# Finding the biaxial strain in the (100) plane at which Al2GaAs2P (Imm2) reaches a target density

At which biaxial strain in the (100) plane does the density of Al2GaAs2P (Imm2) reach 3.87 g/cm³, within 0.01 g/cm³? This question is answered by calculations with GFN1-xTB in tblite. Calculations can be carried out only at the following settings: -3, -2, -1 and 0 %.

We begin at −2 % and obtain 3.92 g/cm³. Because the current value is too high and stretching a crystal usually lowers its density, the setting is moved accordingly. The run at −1 % gives 3.87 g/cm³. This agrees with the target of 3.87 g/cm³ within the tolerance, which concludes the search after two runs.